Which biaxial strain in the (0001) plane gives GeC (R-3m) an in-plane stress of -6.17 GPa, within 1.00 GPa? Calculations with PBE+D3(BJ), carried out in VASP 6.6.1, settle this. The accessible settings are limited to -2.4, -1.2, +1.2 and +2.4 %.

A first run at +2.4 % gives 9.16 GPa.

Because more stretching needs more tensile stress, the search can respond to a value that is too high in a definite way. It continues with -1.2 %. That run gives -5.50 GPa. With this value the target is reached within the tolerance. The search is complete.